## Finding the biaxial strain in the (100) plane that gives MnFe2Ni6Pt3 (Pmm2) a target density

The goal is a density of 12.63 g/cm³, within 0.02 g/cm³, for MnFe2Ni6Pt3 (Pmm2), and the setting we vary is the biaxial strain in the (100) plane. All runs use PBEsol in Quantum ESPRESSO. The calculations can only be carried out at 0, +1.2, +2.4 and +3.6 %, so the answer has to come from among these settings.

At 0 %, the first calculation yields 12.74 g/cm³.

Our current value is too high. Physics points the way here: stretching a crystal usually lowers its density. Following that, we moved to +2.4 % and obtained 12.50 g/cm³.

Fitting a straight line through the two most recent results gives about +1.1 %, and the nearest setting, +1.2 %, yields 12.62 g/cm³.

That is close enough to the target of 12.63 g/cm³, and no further runs are needed.

The runs discussed so far are summarised below, from first to last.

| strain (%) | density (g/cm³) |
|---|---|
| 0 | 12.74 |
| 2.4 | 12.50 |
| 1.2 | 12.62 |